Which share of P replaced by N gives ZrP (rock salt) a bulk modulus of 268 GPa? A deviation of up to 6 GPa is accepted. The bulk modulus is calculated with PBEsol in VASP. The choice of setting is limited to 0, 25, 50, 75 and 100 %.

At 0 %, the result is 147 GPa. The value from the first run is too low. That run used an extreme setting, so every remaining setting lies on one side. We try 50 % next and get 182 GPa. The direction was right, the step too small. Next is 75 %, which gives 216 GPa. The value is still short of the target, though moving the right way. The next run, at 100 %, gives 271 GPa. The target is 268 GPa, and this result lies within the tolerance. We stop here.

The following table gathers the runs above in the order made.

| share replaced (%) | bulk modulus (GPa) |
|---|---|
| 0 | 147 |
| 50 | 182 |
| 75 | 216 |
| 100 | 271 |